**Li9P2N (R-3m): setting the strain normal to the plane by means of biaxial strain in the (10-10) plane**

At which biaxial strain in the (10-10) plane does Li9P2N (R-3m) attain a strain normal to the plane of -0.316 %, within a tolerance of 0.060 %? Calculations with PBEsol in SIESTA are used to answer this. The set of admissible settings is restricted to -3, -1.5, +1.5 and +3 %.

The first run, at -1.5 %, gives 0.282 %. At this stage the result is too high. It is known that a crystal that is stretched in a plane usually gets thinner across it. The search therefore moves to +3 %, where the calculated value is -0.684 %. A straight line through the last two runs reaches the target at about +1.3 %. The nearest available setting is +1.5 %, which gives -0.319 %. The result matches the target within the tolerance, and the workflow stops after three runs.